This section finds the pressure at which SrZrRu6Si4 (P6/mmm) has a mean nearest-neighbour distance of 2.534 Å, within 0.002 Å. The runs use MACE-MPA-0 in MACE 0.3.16. The available runs are limited to 0, 2, 4 and 8 GPa.

The search starts at 4 GPa. This gives 2.516 Å. So far the value is too low. It is known that pressure usually brings the atoms closer together. The search therefore moves to 0 GPa, which gives 2.533 Å. This lies close enough to the target of 2.534 Å. The search stops after two runs.